## Determination of the strain along [0001] under uniaxial stress at which ScGa2InN4 (P3m1) attains a specified minimum direct gap

For ScGa2InN4 (P3m1), runs with HSEsol in VASP were used to locate the strain along [0001] under uniaxial stress that gives a minimum direct gap of 2.18 eV ± 0.01 eV. All calculations start from structures previously relaxed with PBEsol. The search is restricted to the computed settings, namely -1, -0.5, 0, +0.5 and +1 %.

The first run, at 0 %, gives 2.21 eV. The value is higher than required. A second run, at +1 %, is needed to see which way it changes, and it gives 2.16 eV. A straight line through the last two runs reaches the target at about +0.60 %. The nearest available setting is +0.5 %, which gives 2.19 eV. With this result the target of 2.18 eV is met within the tolerance, and the search ends.